The question here concerns Al3GaSb3As (Cm): for what biaxial strain in the (100) plane is its band gap equal to 0.22 eV, within 0.02 eV? I address it with PBE+D3(BJ), as implemented in GPAW 26.7.0. I did not relax the structures with the method used for the properties but beforehand, with PBEsol. The available data are limited to the settings -2, -1, 0, +1 and +2 %.

I started the search at 0 %, where the value comes out as 0.46 eV. The result exceeds the target. To learn which way to proceed, I ran a second calculation at -1 %, with the result 0.53 eV.

The direction was wrong. On the other side, at +1 %, I find 0.38 eV. Drawing a straight line through the two most recent points, I expect the target at about +3.1 %. The nearest setting I can use is +2 %, giving 0.22 eV. This meets the target of 0.22 eV within the tolerance, which concludes the search.